Question: at which strain along [0001] under uniaxial stress does the volume per atom of Ba3BPO7 (P6_3mc) reach 16.02 Å³, within 0.01 Å³? Calculations with PET-OMAD-S in UPET are used to answer it. Runs are available only at -1.5, -0.75, 0, +0.75 and +1.5 %.

Run 1 was made at −0.75 % and gave 15.88 Å³.

The value so far is too low. Since stretching a crystal usually gives it more volume, the next run moves to +0.75 %, which gives 16.01 Å³. That is within tolerance of the target, so the search stops here.